The question considered here is which thickness of a film with (0001) faces gives NbC (P6_3/mmc) a work function of 3.658 eV, to within 0.005 eV. It is answered with PBE calculations carried out in GPAW 26.7.0. The set of settings at which calculations were possible is limited to 4.4, 6.7, 8.9 and 11.1 Å.

The first calculation, at 4.4 Å, gives 3.589 eV. A value that is too low at an extreme setting leaves only one direction open. Accordingly, 6.7 Å was examined next, and it gave 3.633 eV. The value approached the target without reaching it, so the setting is taken further, to 8.9 Å, where the result is 3.655 eV. The target is thus reached within the tolerance, and the search ends here.